Among 11 crystals that contain lanthanum, I looked for a Debye temperature of 332.7 K to within 7.0 K, calculating one candidate at a time with PET-OMat-S in UPET. Here is the mean atomic mass of each candidate, known in advance:

| candidate | structure | mean atomic mass (u) |
|---|---|---|
| RbLaSi4 | C222_1 | 56 |
| La4BiSb3 | Pm-3m | 141 |
| LaGa5Fe | P4/mmm | 78 |
| LaCeCu4 | F-43m | 89 |
| La2ScTiO6 | Pm | 47 |
| La5Pb3Br | P6_3/mcm | 155 |
| La2Zn6Ge2Sn | Amm2 | 85 |
| LaSn2Pb | P4/mmm | 146 |
| Li2LaPb | Heusler | 90 |
| LaTiGa4 | P6/mmm | 78 |
| LaEuVPO8 | I-4m2 | 42 |

To pick the next candidate, I leaned on a pattern seen in earlier results for crystals that contain lanthanum: where the mean atomic mass is higher, the Debye temperature is mostly lower. I began with La4BiSb3 and got 196.3 K. Since the value is too low, I chose LaGa5Fe, with a mean atomic mass of 78 u, which is lower. The result is 335.0 K. That meets the target of 332.7 K, so this crystal is the one.